The target is a surface energy of 0.506 J/m², within 0.080 J/m², among 11 films with (111) faces. We evaluate the candidates singly with SevenNet-0 in SevenNet.

Previous calculations supply the mean nearest-neighbour distance for each candidate, listed here.

```
candidate	crystal structure	film	mean nearest-neighbour distance (Å)
Co3Pt(111)	Cu3Au type	6.2 Å	2.517
Ru(111)	fcc	8.7 Å	2.661
Co3W(111)	Cu3Au type	4.1 Å	2.489
Cu(111)	fcc	4.2 Å	2.554
MgCd3(111)	Cu3Au type	10.3 Å	3.129
NiPt3(111)	Cu3Au type	6.7 Å	2.655
Au(111)	fcc	9.5 Å	2.950
LaPd3(111)	Cu3Au type	4.9 Å	2.904
CeB6(111)	Pm-3m	7.1 Å	1.785
Mg3Pd(111)	Cu3Au type	7.2 Å	2.864
La3In(111)	Cu3Au type	5.9 Å	3.332
```

The choice follows a trend in earlier results for films with (111) faces: a larger mean nearest-neighbour distance usually comes with a lower surface energy.

For NiPt3(111), the first candidate, we obtain a surface energy of 1.746 J/m². Too high. The next candidate, MgCd3(111), has a larger mean nearest-neighbour distance (3.129 Å) and yields 0.410 J/m². From a linear estimate, the target lies at a mean nearest-neighbour distance of about 3.095 Å. Among the candidates left, Au(111) is closest with 2.950 Å, giving 0.724 J/m². The screening stops at this point. For the target of 0.506 J/m², the results so far and the guiding rule call for a mean nearest-neighbour distance between 2.950 Å and 3.129 Å. None of the candidates still untried lies in that interval. Of the crystals computed, MgCd3(111) comes closest, with 0.410 J/m².